**A search over crystals of space group P1 for a chosen value of band gap**

Our task is to find, among 9 crystals of space group P1, a crystal whose band gap is 0.771 eV, within 0.020 eV. Each candidate is calculated in turn with r2SCAN+rVV10, using VASP.

For each candidate, the table lists the volume per atom from earlier calculations.

```
candidate     volume per atom (Å³)
K8TiPbO8                      19.6
Re2Se4Cl5                     27.2
Re2S4Cl5                      25.8
Sn4SeS3                       25.4
Ge5Sn3Se8                     25.1
Re2Cl5O4                      21.3
Ge4Sn4Se7S                    25.2
Sn3Sb6Te7Se5                  30.5
Sn8Se7S                       26.9
```

Earlier results for crystals of space group P1 show that those with a larger volume per atom mostly have a smaller band gap. We use this to guide the choice.

Our first candidate, Ge4Sn4Se7S, has a band gap of 1.062 eV.

Since we are above the target, we choose a crystal with a larger volume per atom. Sn8Se7S, at 26.9 Å³, gives 0.756 eV.

That is close enough to the target of 0.771 eV, so this crystal is our answer.